## Selection among crystals of space group Cm that contain tin by maximum zone-centre phonon frequency without LO shift

The question is which of 12 crystals of space group Cm that contain tin has a maximum zone-centre phonon frequency without LO shift of 306 cm⁻¹, within 20 cm⁻¹. The maximum zone-centre phonon frequency without LO shift is calculated for one candidate at a time with PBE in the unnamed code.

Already known for all candidates is the mean atomic mass. It appears in the table.

```
candidate	mean atomic mass (u)
Si7Ge4Sn	50
Si3Ge4Sn2C	62
Si5Sn2Pb	73
SnPb4Te2Se3	144
SiSn	73
SnPb3TeSe3	138
Y2GeSnO7	44
Si3Ge3Sn2C2	56
SiGeSn	73
Si5Sn2C	49
SiSn11	111
Si5GeSn2	56
```

Earlier results for crystals of space group Cm that contain tin show a trend. Those with a higher mean atomic mass mostly have a lower maximum zone-centre phonon frequency without LO shift. This guides the choice of candidate.

First, Si3Ge3Sn2C2 is calculated. It gives 706 cm⁻¹. The value is too high. The search moves to a higher mean atomic mass. For SiSn11, with 111 u, the result is 293 cm⁻¹. With this result the search is complete after two runs. This crystal is the answer.